This search looks for the pressure at which the density of Ge3C (R3m) hits 5.82 g/cm³ to within 0.03 g/cm³, using PBE as implemented in Quantum ESPRESSO. Calculations can be done at 0, 4, 8 and 12 GPa, and at no other setting.

We start at 0 GPa and get 5.36 g/cm³. The current result is too low. It helps to recall that pressure raises the density. Following that, we moved to 8 GPa, with a result of 5.83 g/cm³. That is close enough to 5.82 g/cm³ to count, so the search ends after two runs. Interpolation between our runs puts the exact value of 5.82 g/cm³ at roughly 7.83 GPa.